**Search among crystals of space group P-4m2 for a specified maximum zone-centre phonon frequency without LO shift**

The aim was to find which of 8 crystals of space group P-4m2 has a maximum zone-centre phonon frequency without LO shift of 412.2 cm⁻¹ to within 20.0 cm⁻¹. Candidates were calculated one after another with GPAW at the PBE level. The bulk modulus of each candidate, as known from earlier calculations, is listed in the following table.

| candidate | bulk modulus (GPa) |
|---|---|
| Al2AsP | 75 |
| CdSnN2 | 113 |
| Al2BiAs | 50 |
| B2PN | 222 |
| In2AsP | 54 |
| Cd2TeSe | 40 |
| HfSiC2 | 167 |
| ScZnInC2 | 92 |

For crystals of space group P-4m2, earlier results indicate that the maximum zone-centre phonon frequency without LO shift is mostly higher when the bulk modulus is higher. This relation was applied in selecting the candidates. The search was started with HfSiC2, giving 735.4 cm⁻¹. This result is too high, so a crystal with a lower bulk modulus was chosen next: Al2AsP, whose bulk modulus is 75 GPa. It gave 403.7 cm⁻¹. This crystal matches the target of 412.2 cm⁻¹ within the tolerance and was accordingly taken as the result of the search.